At which share of Se replaced by As does the lattice parameter c of PtSn2Se5S (Cm) come to 5.82 Å, within 0.03 Å? This is answered with calculations using PBE+D3(BJ) in VASP 6.6.1. At settings other than 0, 6.67, 10 and 20 %, no runs could be done.

The search begins at 20 %, and the result there is 5.23 Å. With the first run at the limit of the range and its value too low, only the settings on the far side were left to try. 10 % came next and gave 5.47 Å.

The last step was in the right direction but too short. Continuing to 6.67 % gives 5.59 Å. A straight line through the last two runs reaches the target at about 0.3 %. The nearest available setting is 0 %, which gives 5.81 Å. This is within the tolerance, so the search ended after four runs.